The task is to determine the pressure that brings the lattice parameter b of ZnSb (Pbca) to 7.597 Å, allowing a deviation of 0.010 Å. Each run is an LDA calculation in SIESTA. Consider only 0, 2, 4, 6 and 8 GPa, since runs at any other setting are not possible here.

A first calculation at 8 GPa gives 7.391 Å. The value so far is too low. Since pressure usually shortens the lattice parameters, the next setting is 6 GPa. It gives 7.432 Å. A linear estimate based on the last two runs gives about -2.0 GPa. At 0 GPa, the nearest available setting, the result is 7.590 Å. The result is within the tolerance of the target value, so no further run is needed. The search took three runs.